# Tuning the mean nearest-neighbour distance of MgZnAsF (P3m1) by adjusting the pressure

The question here is at which pressure the mean nearest-neighbour distance of MgZnAsF (P3m1) reaches 2.1485 Å, within 0.0004 Å. We answer it with PBEsol calculations in VASP. We were able to run the calculations at 0, 2, 4 and 6 GPa, and at no other settings.

The first run, at 4 GPa, gives 2.1557 Å. Because the value lies above the target and the direction is not yet known, we add a run at 2 GPa. It yields 2.1525 Å. From a straight line through the latest two values, the target falls at roughly −0.5 GPa. Running the nearest setting, 0 GPa, gives 2.1486 Å. Since this matches the target of 2.1485 Å within the tolerance, no further runs are needed.

The runs are gathered below in the order they were performed.

<table>
<tr><th>pressure (GPa)</th><th>mean nearest-neighbour distance (Å)</th></tr>
<tr><td>4</td><td>2.1557</td></tr>
<tr><td>2</td><td>2.1525</td></tr>
<tr><td>0</td><td>2.1486</td></tr>
</table>